Screening crystals with the cubic perovskite structure that contain oxygen for a chosen value of the band gap

Which of 11 crystals with the cubic perovskite structure that contain oxygen has a band gap of 4.850 eV, within 0.200 eV, is settled here by calculating the candidates one after another with HSE06 in the unnamed code. Values of the mean nearest-neighbour distance, known from earlier calculations, are collected below for all candidates.

| candidate | mean nearest-neighbour distance (Å) |
|---|---|
| BaScO3 | 2.260 |
| SrTiO3 | 2.109 |
| CaSiO3 | 1.931 |
| LaAlO3 | 2.045 |
| CaGeO3 | 2.020 |
| BaSnO3 | 2.231 |
| SrVO3 | 2.062 |
| BaFeO3 | 2.133 |
| LuAlO3 | 1.979 |
| SrGeO3 | 2.056 |
| BaNbO3 | 2.209 |

As earlier results for crystals with the cubic perovskite structure that contain oxygen show, those with a larger mean nearest-neighbour distance tend to have a smaller band gap, which serves as a guide in choosing candidates. With SrTiO3 as the first candidate, the result is 3.361 eV. With the value too low, LaAlO3 follows, having a smaller mean nearest-neighbour distance of 2.045 Å. It gives 4.877 eV. With this result inside the tolerance, the search among crystals ends after two runs.